This search looks for the strain along [001] under uniaxial stress that gives Pb5Se4S (Immm) a band gap of 0.326 eV ± 0.010 eV. The runs are made with PBE in SIESTA. All calculations start from structures relaxed with r2SCAN. The available settings are limited to 0, +1.2, +2.4 and +3.6 %.

The search starts at 0 %. The result is 0.464 eV. The first run used an end setting. Its result is too high. So the remaining candidates all lie on one side. The run at +1.2 % comes next. It yields 0.395 eV.

By a straight line through the last two results, the target lies at about +2.4 %. The nearest setting available is +2.4 %. There the result is 0.320 eV. This is within the tolerance. The search ends.